**Screening crystals that contain chlorine for a chosen density**

The search covers 12 crystals that contain chlorine, with a density of 8.5 g/cm³, within 0.2 g/cm³, as the aim. One candidate at a time is calculated with vdW-DF-cx in SIESTA 5.4.2.

Already known for each candidate is the mean atomic mass, listed as follows.

<table>
<tr><th>candidate</th><th>structure</th><th>mean atomic mass (u)</th></tr>
<tr><td>TaSbCl</td><td>P3m1</td><td>112.72</td></tr>
<tr><td>WMoN2Cl2</td><td>P-6m2</td><td>63.12</td></tr>
<tr><td>KCdCl3</td><td>cubic perovskite</td><td>51.57</td></tr>
<tr><td>NiCl2</td><td>fluorite</td><td>43.20</td></tr>
<tr><td>Ti3SnN4Cl4</td><td>Cmm2</td><td>38.34</td></tr>
<tr><td>PdBrCl</td><td>R-3m</td><td>73.92</td></tr>
<tr><td>PdBrCl</td><td>R3m</td><td>73.92</td></tr>
<tr><td>Cs4ZnHgCl8</td><td>Pm</td><td>77.23</td></tr>
<tr><td>CrCl3</td><td>R-3</td><td>39.59</td></tr>
<tr><td>HfBN2Cl</td><td>I-4m2</td><td>50.55</td></tr>
<tr><td>TiBN2Cl</td><td>I-4m2</td><td>24.43</td></tr>
<tr><td>AlAuNCl</td><td>R3m</td><td>68.35</td></tr>
</table>

The choice is guided by earlier results for crystals that contain chlorine, in which the density is mostly higher where the mean atomic mass is higher. Starting with KCdCl3, the result is 3.1 g/cm³. This result is too low, so a crystal with a higher mean atomic mass is taken next: TaSbCl, with a mean atomic mass of 112.72 u. It gives 8.5 g/cm³. This crystal is therefore the one sought, found after two runs.